# Which of the zinc-doped crystals has the wanted substitution energy

We search 11 zinc-doped crystals for one with a substitution energy of 3.71 eV, within 0.20 eV. One candidate at a time is calculated with HSE06 in the unnamed code. From earlier calculations, the distance to the site's neighbours of every candidate is already known:

| candidate | crystal structure | defect | mean distance to neighbours (Å) |
|---|---|---|---|
| AlCuPt2 | P4/mmm | Zn-doped, cell of 32 atoms | 2.7163 |
| BaBBiS4 | P-1 | Zn-doped, cell of 42 atoms | 2.2277 |
| CdSe | rock salt | Zn-doped, cell of 32 atoms | 2.8199 |
| Cu2HgSiTe4 | I-42m | Zn-doped, cell of 40 atoms | 2.7032 |
| MgHgS2 | Cm | Zn-doped, cell of 32 atoms | 2.3696 |
| Ti3AlC | Pm-3m | Zn-doped, cell of 40 atoms | 2.9306 |
| LaGa2PtIr | Cmme | Zn-doped, cell of 30 atoms | 2.5368 |
| SiN2 | Pa-3 | Zn-doped, cell of 48 atoms | 2.0014 |
| CdCN2 | R-3m | Zn-doped, cell of 32 atoms | 2.2396 |
| NbN | NiAs type | Zn-doped, cell of 36 atoms | 2.2376 |
| TiTaAl2 | P4/mmm | Zn-doped, cell of 32 atoms | 2.8505 |

To decide which candidate to try, we use what is known about zinc-doped crystals. Earlier results show that those with a larger distance to the site's neighbours mostly have a lower substitution energy. Candidate 1 is Zn-doped CdCN2, with a calculated substitution energy of −0.18 eV. The value is short of the target, so a crystal with a smaller distance to the site's neighbours comes next. For Zn-doped SiN2, with 2.0014 Å, the result is 6.53 eV. Too high. Following the rule of thumb, we pick Zn-doped NbN, with a larger distance to the site's neighbours of 2.2376 Å. The result is 3.81 eV. The value is within the tolerance. This crystal is therefore the one sought, and the search ends after three runs.